**Finding a target minimum direct gap among crystals that contain tantalum**

Which of 11 crystals that contain tantalum has a minimum direct gap of 2.43 eV, within 0.07 eV? We calculate the minimum direct gap with revPBE in GPAW, one candidate at a time. Structure relaxation precedes these calculations and uses PBE. The mean atomic mass of every candidate is already known:

| candidate | mean atomic mass (u) |
|---|---|
| K2TaNbO6 (P4mm) | 45 |
| TaCd2BiO6 (R-3) | 71 |
| Sr2TaAlO6 (P4/mmm) | 48 |
| LaLuTa2S8 (Cm) | 78 |
| Li2TaNbO6 (R3) | 38 |
| Li2TaVO6 (R3) | 34 |
| TaAlPb2O6 (P4/mmm) | 72 |
| Ba2TaBiO6 (R-3) | 76 |
| TaNbAg2O6 (C2) | 59 |
| Ba2TaBiS6 (Fm-3m) | 86 |
| LaYTa2S8 (Cm) | 71 |

For crystals that contain tantalum, earlier results link a higher mean atomic mass to a smaller minimum direct gap in most cases. The search uses this to pick candidates.

1. The candidate Ba2TaBiS6 goes first and gives 1.18 eV.
2. That is too low, so the next candidate has a lower mean atomic mass: TaNbAg2O6, at 59 u. It gives 1.56 eV.
3. Since the value is too low, we choose Li2TaNbO6, whose mean atomic mass is lower at 38 u. Its result is 3.56 eV.
4. From a straight line through the last two points, the target falls at a mean atomic mass of about 50 u. We take Sr2TaAlO6 (48 u), the nearest one left, and get 1.73 eV.
5. A linear estimate points to a mean atomic mass of roughly 44 u. The closest remaining candidate is K2TaNbO6, with 45 u. It yields 2.41 eV.

This is the crystal sought. The search takes five runs in all.